At which biaxial strain in the (0001) plane does the band gap of Li6TeO6 (R-3) reach 5.74 eV, within 0.01 eV? We answer this with GLLB-SC calculations in GPAW 26.7.0. Structures used here come from earlier relaxations with PBE. The available runs cover 0, +1.2, +2.4 and +3.6 % and no other settings.

A first run at 0 % yields 5.86 eV.

Run one was made at the edge of the available settings. Its value was too high, which leaves settings on one side only. Setting +1.2 % comes next and gives 5.80 eV.

Drawing a straight line through the last two points gives about +2.4 %. The nearest setting we can use, +2.4 %, yields 5.74 eV.

With this, the target is met and the search is complete.